## The density we want: a search through crystals that contain nitrogen

You want to know which of 14 crystals that contain nitrogen comes to a density of 6.83 g/cm³, give or take 0.30 g/cm³. I work through them one at a time with PBE in VASP.

For each candidate, the mean atomic mass is already known. The table gives it.

```
candidate         mean atomic mass (u)
Y2Al3GaN6 (Cm)                      34
TaW2N3 (P-62c)                      98
Sc2InN3 (P-3m1)                     41
Zr2NbCN2 (P3m1)                     53
TaZnN2 (P-6m2)                      69
Sc3TiN4 (Pm-3m)                     30
Zr2Hf4C3N3 (Pm)                     81
Hf5SnN8 (R-3m)                      80
Ta3Nb3P2N4 (P1)                     78
Cu3RhN (Pm-3m)                      62
ZrHf5C2N4 (C2/m)                    89
Y2AlInN4 (I-4m2)                    47
Nb2VN3 (Immm)                       46
AlGa5P2N4 (P3m1)                    41
```

Among crystals that contain nitrogen, a higher mean atomic mass mostly goes with a higher density, according to earlier results. That guides which candidate I try.

I start with Cu3RhN, which gives 8.83 g/cm³. That is too high, so I take a crystal with a lower mean atomic mass next: Y2AlInN4, whose mean atomic mass is 47 u. It gives 5.98 g/cm³. The linear estimate from the last two results points to a mean atomic mass of about 51 u. Zr2NbCN2 is nearest among those left, with 53 u, and comes out at 7.33 g/cm³. I have no untried candidate left in the range that matters. The data and the search rule put the mean atomic mass of the wanted crystal between 47 u and 53 u, yet every remaining crystal lies outside that window. Zr2NbCN2 comes closest with 7.33 g/cm³.